A search among crystals of three elements for a chosen shortest interatomic distance

Which of 9 crystals of three elements has a shortest interatomic distance of 1.918 Å, within 0.040 Å? The shortest interatomic distance is calculated for one candidate at a time, with PBEsol in the unnamed plane-wave code. For every candidate, the mean atomic mass is known in advance:

```
candidate         structure  mean atomic mass (u)
Mg2VN3               Cmc2_1                  23.6
LaNiO3     cubic perovskite                  49.1
CsCaBr3    cubic perovskite                  82.5
ZnSnN2               Pna2_1                  53.0
KTlS2                  R-3m                  76.9
CaFe2As2             I4/mmm                  60.3
WOF4                     I4                  46.0
TaAlO4                 C2/m                  45.3
TlBiS2                 R-3m                 119.4
```

We can use a trend here. Earlier results for crystals of three elements show that the shortest interatomic distance is mostly larger where the mean atomic mass is higher. This points to the next candidate.

1. The search begins with TlBiS2. It gives 2.830 Å.
2. Above target, so the search turns to a lower mean atomic mass. CaFe2As2 has 60.3 u and gives 2.279 Å.
3. That is too high. So a crystal with a lower mean atomic mass comes next: TaAlO4, whose mean atomic mass is 45.3 u. It gives 1.809 Å.
4. A straight line through the last two results puts the target at a mean atomic mass of about 48.8 u. Of those left, LaNiO3 comes nearest, at 49.1 u. It gives 1.890 Å.

That is close enough to 1.918 Å. The search ends after four runs.